Screening crystals that contain cadmium by formation energy

Here the question is which of 16 crystals that contain cadmium reaches a formation energy of −0.626 eV/atom, within 0.060 eV/atom. We answer it by calculating one candidate after another with r2SCAN+rVV10 in the unnamed plane-wave code.

Previous calculations fix the mean nearest-neighbour distance of every candidate. The table below gathers these results.

```json
[
  {"candidate": "Mg2ZnCdSe4 (P4/mmm)", "mean nearest-neighbour distance (Å)": 2.7397},
  {"candidate": "Cd4Bi2O (I4/mmm)", "mean nearest-neighbour distance (Å)": 2.5003},
  {"candidate": "In2CdSnO4 (P-3m1)", "mean nearest-neighbour distance (Å)": 2.0781},
  {"candidate": "Cd4HgS5 (Imm2)", "mean nearest-neighbour distance (Å)": 2.5336},
  {"candidate": "CdCo2O4 (Pmmn)", "mean nearest-neighbour distance (Å)": 1.9374},
  {"candidate": "Cd2AsI (P3m1)", "mean nearest-neighbour distance (Å)": 2.6665},
  {"candidate": "CdPbS2 (I4/mcm)", "mean nearest-neighbour distance (Å)": 2.7184},
  {"candidate": "ZnCd2Hg3Te3S3 (Cm)", "mean nearest-neighbour distance (Å)": 2.5275},
  {"candidate": "CdSnO3 (R-3)", "mean nearest-neighbour distance (Å)": 2.0813},
  {"candidate": "Zn2Cd2SeS3 (P3m1)", "mean nearest-neighbour distance (Å)": 2.4068},
  {"candidate": "CdSiP2 (P3m1)", "mean nearest-neighbour distance (Å)": 2.2895},
  {"candidate": "ZnCdSn2O6 (R3)", "mean nearest-neighbour distance (Å)": 2.0547},
  {"candidate": "CdS (Cmcm)", "mean nearest-neighbour distance (Å)": 2.6639},
  {"candidate": "MgCdPb2O4 (I4mm)", "mean nearest-neighbour distance (Å)": 2.1745},
  {"candidate": "CdSnO2 (P2_1/m)", "mean nearest-neighbour distance (Å)": 2.1087},
  {"candidate": "Cd2SeS (P4/nmm)", "mean nearest-neighbour distance (Å)": 2.7042}
]
```

The choice follows a trend from earlier results for crystals that contain cadmium: those with a larger mean nearest-neighbour distance mostly have a higher formation energy.

First in line is In2CdSnO4, with a calculated formation energy of −1.139 eV/atom.

Too low, so we pick a crystal with a larger mean nearest-neighbour distance. The choice is Zn2Cd2SeS3, at 2.4068 Å, which gives −0.859 eV/atom.

The last two results, joined by a straight line, reach the target at a mean nearest-neighbour distance of about 2.6803 Å. Next comes Cd2AsI, the closest left at 2.6665 Å, which gives −0.393 eV/atom.

A straight line through the last two results puts the target at a mean nearest-neighbour distance of about 2.5366 Å. Of the candidates left, Cd4HgS5 comes nearest with 2.5336 Å, and it gives −0.720 eV/atom.

The value lies below the target, and CdS, with a larger mean nearest-neighbour distance of 2.6639 Å, comes next. The calculation yields −0.660 eV/atom.

This meets the target of −0.626 eV/atom, so this crystal is the one sought.